### Searching among crystals that contain magnesium for a chosen formation energy

Among 11 crystals that contain magnesium, is there one whose formation energy comes to −1.931 eV/atom, within 0.100 eV/atom? The formation energy of each candidate is worked out in turn, using PBEsol in GPAW 26.7.0. The table that follows sets out the volume per atom for each candidate, taken from earlier calculations.

| candidate | volume per atom (Å³) |
|---|---|
| MgCdC2O6 (R-3) | 10.3 |
| Mg2Zn2TeS3 (Amm2) | 23.0 |
| Mg3Cd3P4 (P-42m) | 22.1 |
| Mg4As2Se (P-6m2) | 27.1 |
| MgSiO3 (R32) | 8.8 |
| BaMgSO (R3m) | 19.7 |
| RbMg2TlF6 (P4/mmm) | 13.5 |
| LuMg3Sc2 (P-3m1) | 23.3 |
| MgGeSe3 (R3c) | 22.3 |
| MgPb2SeS2 (P3m1) | 23.8 |
| MgAgF3 (cubic perovskite) | 12.0 |

Previous results for crystals that contain magnesium suggest a useful rule: where the volume per atom is larger, the formation energy is mostly higher too. The search makes use of this. The search opens with MgAgF3, and the result is −2.420 eV/atom. The result falls short, pointing to a crystal with a larger volume per atom. We take BaMgSO, at 19.7 Å³, and obtain −1.925 eV/atom. That settles it: this is the crystal that meets the target of −1.931 eV/atom.